Matching a wanted elastic constant C11 among crystals of two elements

We look for a crystal among 11 crystals of two elements with an elastic constant C11 of 176.0 GPa, to within 5.0 GPa. Each run covers one candidate, with PBE+D3 in GPAW 26.7.0.

The volume per atom of each candidate is known from earlier calculations:

```
candidate    structure  volume per atom (Å³)
CdSe          wurtzite                 28.37
GaAs       zinc blende                 23.49
ZnS           wurtzite                 19.50
ZnAg         CsCl type                 15.65
GaSb          wurtzite                 29.30
LiPb         CsCl type                 21.79
GaAs          wurtzite                 23.49
ZnTe          wurtzite                 28.30
MgO          rock salt                  9.36
SrO          rock salt                 17.20
CdSe       zinc blende                 28.38
```

The choice is guided by earlier results for crystals of two elements: there, a larger volume per atom mostly means a lower elastic constant C11.

1. We start with GaAs (wurtzite). Its elastic constant C11 comes out as 125.5 GPa.
2. The value falls short, so we choose a smaller volume per atom. ZnS, with 19.50 Å³, gives 127.9 GPa.
3. The result is below the target, so the next candidate has a smaller volume per atom. SrO, at 17.20 Å³, gives 177.3 GPa.

This crystal is therefore the one looked for. Search complete after three runs.